## Ionisation energy across films with (11-20) faces that contain tin: locating a target value

The question is which of 11 films with (11-20) faces that contain tin has an ionisation energy of 4.63 eV, within 0.02 eV. The ionisation energy is calculated with r2SCAN in the unnamed code, one candidate at a time. Values of the band gap, known from earlier calculations, are given for each candidate in the table below.

<table>
<tr><th>candidate</th><th>crystal structure</th><th>film</th><th>band gap (eV)</th></tr>
<tr><td>Li2SnN2(11-20)</td><td>P-3m1</td><td>8.1 Å</td><td>0.937</td></tr>
<tr><td>Al8SiSnC4(11-20)</td><td>–</td><td>7 Å, Sn at the surface</td><td>0.252</td></tr>
<tr><td>Si3Sn(11-20)</td><td>R3m</td><td>12.2 Å, H-capped</td><td>1.086</td></tr>
<tr><td>SnGeSiC(11-20)</td><td>R3m</td><td>7.5 Å</td><td>0.337</td></tr>
<tr><td>Si2Ge3Sn(11-20)</td><td>P3m1</td><td>6.0 Å, H-capped</td><td>1.708</td></tr>
<tr><td>Ge2Sn(11-20)</td><td>P3m1</td><td>8.5 Å, H-capped</td><td>0.996</td></tr>
<tr><td>GeSn(11-20)</td><td>P3m1</td><td>8.6 Å, H-capped</td><td>0.759</td></tr>
<tr><td>GeSnSeS(11-20)</td><td>R3m</td><td>4.0 Å</td><td>1.375</td></tr>
<tr><td>SrCdSnH2(11-20)</td><td>P3m1</td><td>14.2 Å</td><td>0.480</td></tr>
<tr><td>SnPbSe2(11-20)</td><td>R-3m</td><td>4.3 Å</td><td>1.523</td></tr>
<tr><td>Ge2Sn3C(11-20)</td><td>P3m1</td><td>4.1 Å</td><td>0.595</td></tr>
</table>

Earlier results for films with (11-20) faces that contain tin show that those with a larger band gap mostly have a higher ionisation energy, and this guides the choice of candidates. For Ge2Sn(11-20), the first candidate, the result is 4.59 eV. The value is too low, which points to a larger band gap. The next candidate, GeSnSeS(11-20) at 1.375 eV, gives 5.04 eV. From a linear estimate, the target should correspond to a band gap of about 1.030 eV. Next is Si3Sn(11-20), whose band gap of 1.086 eV is nearest to that, giving 4.64 eV. The search therefore ends here, with this crystal as the one sought.